## Finding a wanted volume per atom among crystals of space group Pnma that contain oxygen

My question here is which of 10 crystals of space group Pnma that contain oxygen reaches a volume per atom of 13.7 Å³, with a tolerance of 0.4 Å³. I answered it by calculating candidates one after another with MACE-MPA-0 in MACE.

To guide the search, I use the mean atomic mass, which is known for all candidates and given below.

| candidate | mean atomic mass (u) |
|---|---|
| SnSO5 | 33 |
| NdGaO3 | 52 |
| ScHO2 | 19 |
| SnTeO5 | 47 |
| CaCO3 | 20 |
| AlHO2 | 15 |
| CaSiO3 | 23 |
| MgSiO3 | 20 |
| SnSeO5 | 40 |
| NaTaO3 | 50 |

My choice is guided by earlier results for crystals of space group Pnma that contain oxygen, in which those with a higher mean atomic mass mostly also show a larger volume per atom.

The search starts with MgSiO3. Its volume per atom is 8.4 Å³.

This is too low, so I turned to a crystal with a higher mean atomic mass: SnTeO5, whose mean atomic mass is 47 u. It gives 19.0 Å³.

From the last two results, a linear estimate gives a mean atomic mass of about 34 u for the target. The candidate left with the closest mean atomic mass is SnSO5 (33 u), and it gives 15.9 Å³.

The straight line through the previous two points meets the target at a mean atomic mass near 23 u. I chose CaSiO3, at 23 u, as the nearest remaining candidate and found 9.4 Å³.

The search therefore ends without a match. Taken together with the rule I followed in choosing candidates, the results so far place the wanted crystal at a mean atomic mass between 23 u and 33 u, yet none of the candidates I have not tried falls in that interval. The nearest result came from SnSO5, at 15.9 Å³.